The task is to pick from 11 crystals of space group C2/m the one whose maximum zone-centre phonon frequency without LO shift comes within 20 cm⁻¹ of 588 cm⁻¹. Calculations with PET-OMAD-S in UPET are run for one candidate at a time.

We start from what earlier calculations have already established, namely the bulk modulus of each candidate, given in the table that follows.

| candidate | bulk modulus (GPa) |
|---|---|
| HfNb2C3 | 260.6 |
| BaSrAl8 | 50.7 |
| Cd2Pb3Te5 | 44.5 |
| In2CoAg3O6 | 132.7 |
| Hf3Ti4N7 | 259.9 |
| Y2Sc2GaN5 | 167.6 |
| Sc2AlGaN4 | 225.6 |
| Sc2GaBiN4 | 166.8 |
| In2Au3Sn | 80.8 |
| WMoSi4 | 208.2 |
| Na6ZnGe2 | 19.1 |

Earlier results give a useful hint here. For crystals of space group C2/m, a higher bulk modulus mostly goes together with a higher maximum zone-centre phonon frequency without LO shift, so we can use the bulk modulus of each candidate to guide the choice. First we calculate Sc2GaBiN4 and obtain a maximum zone-centre phonon frequency without LO shift of 612 cm⁻¹. Since the result is too high, we choose In2Au3Sn, whose bulk modulus of 80.8 GPa is lower. The calculation gives 159 cm⁻¹. The value lies below the target, so the next candidate should have a higher bulk modulus. We take In2CoAg3O6, with 132.7 GPa, and obtain 590 cm⁻¹. We have therefore found the crystal we were looking for, after three runs in total.